This protocol describes a search for the strain along [010] under uniaxial stress at which the mean nearest-neighbour distance of Ti8CN3 (P2/m) equals 2.077 Å within 0.001 Å. All runs use PET-MAD-S 1.6 in UPET. The runs can only be carried out at the following settings: 0, +1.5, +3 and +4.5 %.

We start at 0 % and obtain 2.080 Å.

Because the opening run was made at an extreme setting and already gave a value that is too high, the search can only move in one direction. We continue with +3 %, which yields 2.070 Å.

From a linear estimate through the two most recent runs, the target should lie at about +0.9 %. The next run is at +1.5 %, the nearest available setting, and gives 2.077 Å.

The target is reached within the tolerance after three runs, and the search is complete.